### Search over biaxial strain in the (111) plane for a target minimum direct gap of CdF2 (fluorite)

For CdF2 (fluorite), the question is which biaxial strain in the (111) plane gives a minimum direct gap of 3.431 eV within 0.007 eV. Each run is a PBE calculation in VASP 6.6.1. The answer is limited to the computed settings, which are 0, +0.8, +1.6 and +2.4 %.

Starting at +0.8 %, the run gives 3.376 eV. This is too low, and one run does not show which way to go, so a second run is made at +1.6 %. It gives 3.328 eV. A linear estimate through the last two points gives about -0.12 %, so the next run is at 0 %. It yields 3.430 eV. This is within the tolerance of the target, and the search ends after three runs.